We want to know at which biaxial strain in the (0001) plane the strain normal to the plane of La2ScAlO6 (R-3) reaches 1.511 %, within 0.100 %. We answer this with PET-OMat-S calculations in UPET. Runs are available at -2, -1, +1 and +2 % and at no other settings.

At +1 %, the starting point, the calculation yields -0.641 %.

The value obtained so far is too low. Since a crystal that is stretched in a plane usually gets thinner across it, the next run uses -2 %, which gives 1.514 %. This is within the tolerance, so the search is complete.